For SnPb4Se2S3 (I4/mmm), the minimum direct gap is to be brought to 0.71 eV, within 0.01 eV, by choice of biaxial strain in the (110) plane. Each run is a calculation with LAK in VASP 6.6.1. The structures used here are those relaxed with r2SCAN. Runs can be carried out at 0, +1.2, +2.4 and +3.6 % and at no other setting.

Starting at 0 % gives 0.66 eV. The first run lies at a limit of the range, and its result is too low. Only one direction is left. The run at +2.4 % gives 0.75 eV. A line through the last two points meets the target at about +1.3 %. The run at +1.2 %, the nearest setting, yields 0.71 eV. The deviation from the target 0.71 eV is within the tolerance. The search ends here.